The target was a formation energy of -0.8009 eV/atom, within 0.0050 eV/atom, for Y3AlGaIn3N8 (Cm), to be reached by choosing the share of Y replaced by Sc. The calculations were done with PET-OMAD-S in UPET 0.3.1. The settings open to the runs were limited to 0, 33.3, 66.7 and 100 %.

The starting point was 0 %, where the value came out as -0.7499 eV/atom.

Starting from an extreme setting gave a value that was too high. With every remaining setting on one side, 66.7 % was tried next, and the result was -0.7995 eV/atom. The result matched the target of -0.8009 eV/atom within the tolerance, and no further runs were made.